We ask at which share of Pt replaced by Al the lattice parameter c of BaPt (NiAs type) reaches 5.4337 Å, within 0.0100 Å, and answer with r2SCAN calculations in VASP. Runs are available at 0, 6.25, 12.5 and 25 % and at no other setting.

The first run, at 12.5 %, gives 5.3158 Å. The first value falls below the target, and a single run leaves the direction open. A run at 6.25 % gives 5.4372 Å. With this the search reaches 5.4337 Å within the tolerance and stops. Interpolation between the calculated points gives about 6.43 % for exactly 5.4337 Å.